The aim is to find which of 8 crystals that contain titanium has a maximum zone-centre phonon frequency without LO shift of 749 cm⁻¹, to within 9 cm⁻¹. The maximum zone-centre phonon frequency without LO shift is calculated with SevenNet-0+D3(BJ) in SevenNet, one candidate at a time.

Earlier calculations provide the volume per atom of every candidate, as listed in the following table.

| candidate | structure | volume per atom (Å³) |
|---|---|---|
| Ti2SiSnO8 | Imm2 | 10.258 |
| La2TiInO6 | R-3 | 13.287 |
| TiSnO4 | Cmmm | 11.460 |
| TiNiSn | half-Heusler | 16.878 |
| TiSnN2Cl2 | Pmm2 | 18.021 |
| MgTiO3 | R3c | 10.290 |
| Zr2TiPb3O9 | Pm | 14.283 |
| BaTiO3 | P4mm | 13.112 |

For crystals that contain titanium, previous results indicate that the volume per atom and the maximum zone-centre phonon frequency without LO shift tend to move in opposite directions, a larger volume per atom mostly accompanying a lower maximum zone-centre phonon frequency without LO shift. The next candidate is chosen with this in mind.

The first calculation, for MgTiO3, yields 766 cm⁻¹. This is too high, so the next candidate has a larger volume per atom: TiSnO4, with 11.460 Å³. It gives 748 cm⁻¹. The search therefore ends here, after two runs, with this crystal as the answer.